Matching a target phonon-limited resistivity at 300 K within crystals with the fluorite structure

Which of these 10 crystals with the fluorite structure has a phonon-limited resistivity at 300 K of 9.01 μΩ cm, within 0.30 μΩ cm? I answered this with PBEsol calculations in the unnamed code, one candidate after another.

Below is the Drude plasma energy of each candidate, taken from earlier calculations.

| candidate | Drude plasma energy (eV) |
|---|---|
| NiSi2 | 5.50 |
| PtSn2 | 5.86 |
| VH2 | 5.18 |
| ScH2 | 4.79 |
| IrSn2 | 5.98 |
| CoSi2 | 6.47 |
| LaH2 | 3.93 |
| NbH2 | 6.04 |
| LuH2 | 5.13 |
| CuSn2 | 8.82 |

In earlier results for crystals with the fluorite structure, the Drude plasma energy and the phonon-limited resistivity at 300 K mostly move in opposite directions, with a higher Drude plasma energy usually meaning a lower phonon-limited resistivity at 300 K. This guides my choice.

The first run, on VH2, gives 12.05 μΩ cm. The result is too high. Next is CoSi2, whose Drude plasma energy is higher at 6.47 eV, and it gives 9.07 μΩ cm. This crystal meets the target within the tolerance, and I stopped after two runs.